The shear modulus across crystals of three elements and the choice of a candidate

Which of 11 crystals of three elements has a shear modulus of 56.8 GPa, to within 6.0 GPa? To answer this, the shear modulus is calculated candidate by candidate with MACE-MPA-0, using MACE.

Values of the volume per atom from earlier calculations are available for all candidates and are listed below.

```
candidate         volume per atom (Å³)
Hg7Se5S2 (R3m)                  29.919
TiCO4 (F-43m)                   16.467
NbRu6Mo (P-6m2)                 14.704
CaLaMg4 (F-43m)                 28.539
Zr3CN2 (I4/mmm)                 12.452
TaInO4 (P2/c)                   12.538
Fe9AuSn2 (Cmmm)                 13.796
In3Ni9C (P4/mmm)                12.544
Hf4CN3 (Pm-3m)                  11.737
CdNiO2 (R-3m)                   11.428
Pd2SiGe (Pmn2_1)                15.523
```

Earlier results for crystals of three elements show that those with a larger volume per atom mostly have a lower shear modulus, and this guides the choice of the next candidate.

The first candidate is CaLaMg4, for which the shear modulus comes out as 20.0 GPa. Since the result lies below the target, we turn to a crystal with a smaller volume per atom, namely TiCO4 at 16.467 Å³. It gives 25.8 GPa. To raise the value toward the target, a crystal with a smaller volume per atom is chosen next: In3Ni9C, at 12.544 Å³, which gives 67.9 GPa. From the last two results on a straight line, the target lies at about 13.578 Å³ in volume per atom. The run on Fe9AuSn2 (13.796 Å³) gives 60.1 GPa. Since the value falls inside the tolerance, the search ends here with this crystal as the one sought.